An elastic constant C11 of 31.3 GPa, within 4.0 GPa, is wanted from one of 10 crystals of space group P4/mmm. Calculations with PBE+D3 in CP2K 2026.2 test the candidates one after another. The table below shows the formation energy of each candidate, as found in earlier calculations.

| candidate | formation energy (eV/atom) |
|---|---|
| Cs2IBr | -1.976 |
| GaAlN2 | -0.715 |
| SrLi4Se2I2 | -1.459 |
| Rb2IBr | -1.915 |
| NaLaPI | -1.385 |
| CaLi4Se2I2 | -1.451 |
| LiAgBrCl | -1.158 |
| K2IBr | -1.868 |
| GaAlAs2 | -0.154 |
| K4HI3 | -1.298 |

Among crystals of space group P4/mmm, those with a higher formation energy mostly have a higher elastic constant C11, according to earlier results. The search follows this. K2IBr is tried first. Its elastic constant C11 is 36.8 GPa. The value is too high. Next comes Rb2IBr, whose formation energy is lower, at -1.915 eV/atom. It gives 30.3 GPa. So this crystal is the one. The search took two runs.